Search over share of Si replaced by Ge for a set lattice parameter a in ZrHfCo4Si4 (Cmmm)

At what share of Si replaced by Ge does the lattice parameter a of ZrHfCo4Si4 (Cmmm) reach 5.253 Å, within 0.005 Å? Calculations with PBEsol in VASP 6.6.1 answer this. Calculations can be run at 0, 25, 50, 75 and 100 % and at no other settings.

The search starts at 0 %. The result there is 5.229 Å. An extreme setting was tried first. The value it gave was too low. Only one direction is left open. With 25 %, the value is 5.253 Å. The result meets the target within the tolerance. No further runs are needed.